The goal is to find the share of Li replaced by Na that brings the bulk modulus of LiH (rock salt) to 24.5 GPa, with a tolerance of 0.7 GPa. Each run is a PBEsol calculation in VASP. The available runs cover 0, 25, 75 and 100 %, and no other settings.

We start at 0 % and get 37.5 GPa. Our first run sat at the end of the range of settings, and its value came out too high. Only settings on one side remain, so we try 25 % next, which gives 32.7 GPa. A straight line through the last two runs reaches the target at about 68 %. The nearest available setting is 75 %, which gives 26.7 GPa. A linear estimate based on the last two runs points to about 93 %. We take the nearest available setting, 100 %, which gives 24.1 GPa. That meets the target of 24.5 GPa within the tolerance, and the search ends.